At what biaxial strain in the (001) plane does the mean nearest-neighbour distance of Si7Ge (P-43m) reach 2.3756 Å, within 0.0010 Å? We answer this with PET-OMat-S calculations in UPET 0.3.1. Only -2.25, -1.5, -0.75 and 0 % can be used as settings for the runs.

The first run, at -0.75 %, gives 2.3689 Å.

At this stage the value is too low. Given that stretching a crystal usually moves its atoms apart, the next setting is 0 %, at 2.3761 Å. Close enough to 2.3756 Å, so the search is complete.